# Search over strain along [0001] under uniaxial stress for a target band gap in WO3 (P6/mmm)

Calculations with HSE06@PBE in GPAW were used to determine at which strain along [0001] under uniaxial stress the band gap of WO3 (P6/mmm) comes to 2.214 eV, within 0.004 eV. The calculations start from structures that had already been relaxed with PBEsol. Runs are available at -1.6, -0.8, 0, +0.8 and +1.6 % and at no other settings, which means the setting in question can only be one of these.

A first calculation at +1.6 % yields 2.169 eV. With the first run placed at an extreme setting and its result too low, the remaining choices all lay on one side of it. The search therefore continued with +0.8 %, and the result there was 2.192 eV. A straight line through the last two runs reaches the target at about +0.03 %, so the nearest available setting, 0 %, is taken next and gives 2.212 eV. This lies within the tolerance, so the search ends here after three runs.